The task: among 12 crystals that contain nitrogen, find one with an elastic constant C44 of 32.19 GPa, within 8.00 GPa. Each candidate takes a PBE calculation in VASP, run one after another. We start from the formation energy values of the candidates, which come from earlier calculations:

```
candidate  structure  formation energy (eV/atom)
YScN2         P4/nmm                       -1.77
SrHgN       P4_2/mmc                       -0.06
AlN         wurtzite                       -1.41
Li2PbPN       P4/mmm                        0.00
TaN            P-62m                       -1.18
SiGe5N8        F-43m                       -0.06
TiMoN            R3m                       -0.78
YAl2InN4       P-42m                       -0.90
Y3In2N5         R-3m                       -0.93
Sr6BiAsN2      Fm-3m                       -0.87
Ti3GaN4        Pm-3m                       -1.19
Si3N4          Fd-3m                       -0.95
```

Earlier results for crystals that contain nitrogen show that those with a higher formation energy mostly have a lower elastic constant C44. We use this to guide the choice. First comes TiMoN: 17.49 GPa. Since the value is too low, the next candidate has a lower formation energy: Sr6BiAsN2 with -0.87 eV/atom, giving 35.86 GPa. That is close enough to the target of 32.19 GPa, so this crystal is the answer.